Selection among crystals of space group Pmn2_1 by effective hole mass

The task is to find, among 9 crystals of space group Pmn2_1, one with an effective hole mass of 0.963 mₑ ± 0.020 mₑ. The candidates are calculated one after another with r2SCAN+D3(BJ) in VASP. The table below gives the band gap of every candidate, taken from earlier calculations.

| candidate | band gap (eV) |
|---|---|
| Mo2Se3S | 0.93 |
| BiSbS2I2 | 1.88 |
| Bi2Se2ICl | 1.79 |
| SnO | 1.67 |
| AlSbAs2 | 0.86 |
| Bi2S2ICl | 2.13 |
| CdSe4S | 0.86 |
| In2TeSe | 0.73 |
| Sb4Se3S3 | 1.19 |

Among crystals of space group Pmn2_1, earlier results show a common trend: the larger the band gap, the larger the effective hole mass, in most cases. This trend directs the search. First, BiSbS2I2 is calculated, with an effective hole mass of 0.656 mₑ. The last value is too low. Choosing a larger band gap leads to Bi2S2ICl, with a band gap of 2.13 eV, which gives 0.959 mₑ. The search ends here after two runs: this crystal meets the target.